The question is which of 8 crystals of space group Amm2 that contain germanium reaches an electron mean free path at 300 K of 28.8 nm, to within 0.8 nm. Each candidate is calculated separately with PBEsol, using the unnamed code.

Before choosing, we collect what is already known. Earlier calculations provide the Drude plasma energy for each candidate:

```
candidate  Drude plasma energy (eV)
La2SiGe                       3.305
V2Si3Ge                       4.685
Mo2Si3Ge                      2.345
WMoSi2Ge2                     2.432
VWSi2Ge2                      3.731
W2Si3Ge                       2.745
Ta2Si3Ge                      5.608
TaWSi2Ge2                     4.369
```

Among crystals of space group Amm2 that contain germanium, a higher Drude plasma energy mostly goes with a shorter electron mean free path at 300 K, as earlier results show. We use this to choose among the candidates.

1. Starting with Mo2Si3Ge, we obtain 32.2 nm.
2. To lower the result, we choose a higher Drude plasma energy. The candidate WMoSi2Ge2 (2.432 eV) gives 28.9 nm.

This crystal meets the target of 28.8 nm within the tolerance. The search ends here, after two runs.